**Search across crystals that contain niobium for a given density**

Target: a density of 10.104 g/cm³, within 0.200 g/cm³, among 11 crystals that contain niobium. Candidates are calculated sequentially with r2SCAN in GPAW. The mean atomic mass of each candidate is already known and is listed below.

| candidate | mean atomic mass (u) |
|---|---|
| TiNbGe4 (F222) | 71.9 |
| TaNb2SbO10 (Pm) | 46.3 |
| CsNbO3 (cubic perovskite) | 54.8 |
| LaYTaNbO8 (P2) | 52.5 |
| NbMoN2 (P6_3/mmc) | 54.2 |
| TiNbC2 (P2/m) | 41.2 |
| Nb3Al2W3C4 (P3m1) | 77.7 |
| TaNb3Bi2As2 (Pmm2) | 128.4 |
| LiNbSe3 (C2/c) | 67.4 |
| NbAl6W (Cmmm) | 54.8 |
| Ta2Nb2VMoN6 (P-6) | 64.9 |

The choice of candidate is guided by earlier results for crystals that contain niobium: in these, the mean atomic mass and density mostly rise together, so a higher mean atomic mass points to a higher density. The search starts with NbMoN2. Its density comes out at 8.655 g/cm³. The last result is short of the target, so the search moves to TiNbGe4, which has a higher mean atomic mass (71.9 u). It returns 7.482 g/cm³. This goes against expectation: TiNbGe4 brings the value further from the target, so factors other than the mean atomic mass play a part. The search proceeds. Since the value is too low, TaNb3Bi2As2 is tried next because of its higher mean atomic mass of 128.4 u. Its result is 10.509 g/cm³. Too high. The next choice is Nb3Al2W3C4, whose mean atomic mass of 77.7 u is lower, and it yields 9.996 g/cm³. That matches the target within the tolerance, and the search stops.